Out of 8 sheets that contain bismuth, we want one whose ionisation energy comes to 6.710 eV, with a tolerance of 0.050 eV. The ionisation energy is computed with SCAN in VASP, one candidate after another. We did not relax the structures with the same method. They had already been relaxed with PBE+D3(BJ). From earlier calculations we already know the band gap of every candidate. The values are collected here:

```
candidate            form  band gap (eV)
Bi2Te2Se     single layer            1.0
Bi2Sb2Te3S3  single layer            0.9
BiSbTe3      single layer            0.9
MnBiSbTe4        2 layers            0.4
BiSbTe2Se    single layer            0.9
BiI3         single layer            2.7
MnBi2Te4         2 layers            0.5
BiSbTeSe2    single layer            1.0
```

We can use a trend from earlier results here. For sheets that contain bismuth, those with a larger band gap mostly also have a higher ionisation energy.

We start with BiSbTe2Se, which gives 5.232 eV.

Too low. We pick Bi2Te2Se, whose band gap is larger at 1.0 eV, and obtain 5.496 eV.

The value is below the target, so we go to a larger band gap. BiI3, with 2.7 eV, gives 6.705 eV.

This crystal meets the target of 6.710 eV within the tolerance, so we stop after three runs.